For PtSnSe4 (single layer), I want the biaxial strain in its plane that puts the band gap at 0.959 eV, within 0.020 eV. The runs use PBEsol in PySCF. The geometries used here had been relaxed with PBE in advance. I could only run the calculations at -3, -1.5, 0, +1.5 and +3 %.

The first run, at 0 %, gives 0.881 eV. That is too low, and from one run I cannot tell which way to go, so I make a second run at -1.5 %. It gives 0.788 eV. From a straight line through the last two points, the target should lie at about +1.3 %. The closest setting I can use is +1.5 %, and it gives 0.958 eV. This is within the tolerance, so I stopped after three runs.